### Target density for NaMnPO4 (Pnma): a scan over pressure

This search looks for the pressure that brings the density of NaMnPO4 (Pnma) to 3.630 g/cm³. A deviation of up to 0.020 g/cm³ is accepted. All runs use r2SCAN+rVV10 in the unnamed plane-wave code. Calculations could be carried out at 0, 3, 6, 9 and 12 GPa and at no other settings.

The first run, at 0 GPa, gives 3.514 g/cm³. The result so far is too low. It is known that pressure raises the density. The next run therefore uses 3 GPa. It gives 3.617 g/cm³. The result falls within the tolerance. In total, the search took two runs.